Searching crystals that contain nitrogen for a given band gap

The question is which of 11 crystals that contain nitrogen has a band gap of 0.90 eV, within 0.10 eV. I calculated the band gap one candidate at a time with AM05 in SIESTA. Before these calculations, the geometries had already been relaxed with PBEsol.

Here are the candidates with their known mean atomic mass:

```
candidate   structure  mean atomic mass (u)
GaAl3N4          C2/m                  25.8
Ga6AsN5          P3m1                  46.9
Hf5SiN8          R-3m                  73.8
Si3Pb3N8           R3                  58.4
YScGaN3          Imm2                  40.9
B2PN               Cm                  16.7
ZrNbN2          P-6m2                  53.0
Ti3Cr2MoN6        P-6                  35.6
Al2GaP2N         Imm2                  33.3
BN           wurtzite                  12.4
Zr3HfCN3         Amm2                  63.3
```

For crystals that contain nitrogen, earlier results show that those with a higher mean atomic mass mostly have a smaller band gap, so I used that to guide the choice.

1. I began with ZrNbN2. Its band gap comes out at 0.00 eV.
2. The value is too low, so YScGaN3 is tried next for its lower mean atomic mass of 40.9 u. It gives 0.84 eV.

This is the one, and the search ends here.